**Finding a crystal with a given band gap among crystals that contain antimony**

Which of 10 crystals that contain antimony has a band gap of 0.86 eV, within 0.09 eV? To find out, we calculate the band gap with mBJ in VASP 6.6.1 for one candidate after another. The structures used here are not relaxed with the same method. They were relaxed earlier with PBE.

For all candidates the mean atomic mass is already known. It is listed here.

```
candidate	structure	mean atomic mass (u)
AlGa2InSb3As	Cm	90
Ta3SbO10	Pm	59
Li2BiSbTe4	Pmma	107
InSbTe3	Cc	124
NaTa2Ag3Sb2O12	R3	57
Ga4SbAsP2	Cm	67
TlSbO3	R-3	75
Ga3SbAs2	P3m1	80
AlGa2InSbAs3	Cm	78
K6BiSbS8	Cm	51
```

Among crystals that contain antimony, a higher mean atomic mass has mostly gone with a smaller band gap in earlier results. We use this to pick the next candidate. Starting with AlGa2InSb3As, we obtain 0.00 eV. Too low. Moving to a lower mean atomic mass, the search takes TlSbO3, at 75 u, which returns 3.28 eV. A straight line through the last two results puts the target at a mean atomic mass of about 86 u. Of the remaining candidates, Ga3SbAs2 comes nearest (80 u), and it gives 0.18 eV. From a linear estimate based on the last two results, the target should lie at a mean atomic mass of roughly 79 u. We take AlGa2InSbAs3, whose mean atomic mass of 78 u is nearest, and get 0.90 eV. The search therefore ends with this crystal.